**Searching among crystals of two elements for a chosen minimum direct gap**

The task is to find which of 11 crystals of two elements has a minimum direct gap of 10.2 eV, give or take 0.2 eV. Each candidate is calculated in turn with HSE03, using VASP. These calculations start from structures that had already been relaxed, using PBE rather than the method applied here.

The mean atomic mass needs no new calculation, since it is known for every candidate. Here it is.

| candidate | mean atomic mass (u) |
|---|---|
| AlN (zinc blende) | 20 |
| Sc2O3 (P-3m1) | 28 |
| TiO2 (Pnma) | 27 |
| Cs3Sb (Fm-3m) | 130 |
| InN (zinc blende) | 64 |
| WSi2 (P6_422) | 80 |
| BN (zinc blende) | 12 |
| AlSb (wurtzite) | 74 |
| SiGe7 (P3m1) | 67 |
| GaN (zinc blende) | 42 |
| PbTe (rock salt) | 167 |

In earlier results for crystals of two elements, the mean atomic mass and the minimum direct gap have mostly moved in opposite directions, so that a higher mean atomic mass meant a smaller minimum direct gap. The search follows this trend.

1. First in line is Cs3Sb, with a result of 1.4 eV.
2. The result is below the target. Turning to a crystal with a lower mean atomic mass, we pick AlN (20 u) and get 5.1 eV.
3. Since the value falls short, the search moves to BN, whose mean atomic mass of 12 u is lower. It gives 10.3 eV.

With this, the target of 10.2 eV is met within the tolerance, and the search among the crystals is over.